# Finding the biaxial strain in the (001) plane that gives Si5GeN8 (Pm) a chosen density

The question is at which biaxial strain in the (001) plane the density of Si5GeN8 (Pm) reaches 3.490 g/cm³. A tolerance of 0.007 g/cm³ is allowed. Calculations with PET-OMat-S in UPET 0.3.1 answer it. We can run the calculation at -1.5, -0.75, 0, +0.75 and +1.5 %, and at no other setting.

A run at 0 % comes first. It returns 3.523 g/cm³. The value so far is too high. We know that stretching a crystal usually lowers its density. The next setting is therefore +1.5 %. It gives 3.456 g/cm³.

From the last two runs, a straight line gives about +0.74 %. We take +0.75 %, the nearest setting. It returns 3.489 g/cm³. 3.489 g/cm³ is close enough to 3.490 g/cm³. The search ends at +0.75 %, after three runs.